The question addressed here is which strain along [100] under uniaxial stress yields a minimum direct gap of 1.69 eV for WMo3O12 (Pm), within 0.05 eV. It is answered by rev-vdW-DF2 calculations in VASP 6.6.1. Only the settings -2.4, -1.2, 0, +1.2 and +2.4 % could be sampled in the runs.

At 0 %, a value of 2.24 eV is obtained. The result exceeds the target. The direction of change cannot be inferred from one run alone, so a second run is made at −2.4 %. It gives 1.68 eV. The result therefore agrees with the target of 1.69 eV within the tolerance, so no further runs were made. In total, two runs were required. An interpolation between the runs places the exact value of 1.69 eV at about −2.36 %.